At which pressure does the Fermi velocity of CoAgO2 (P4/mmm) come to 5.777 ×10⁵ m/s, within 0.040 ×10⁵ m/s? This is determined here with SCAN calculations carried out in VASP 6.6.1. Structural relaxation had been carried out with PBE before the properties were calculated. Runs can be carried out only at 0, 4, 8 and 16 GPa, so the answer has to be found among these settings.

The search begins at 0 GPa, where the result is 5.022 ×10⁵ m/s.
The search began at one of the two extreme settings, and the value obtained there was too low. This leaves only the settings on a single side as options, and 8 GPa was run next. It gave 5.609 ×10⁵ m/s.
The direction of the last step was right, but its size was not sufficient. At 16 GPa, further along, the calculation gives 5.777 ×10⁵ m/s.
The value now agrees with the target of 5.777 ×10⁵ m/s within the tolerance, and the search is complete after three runs.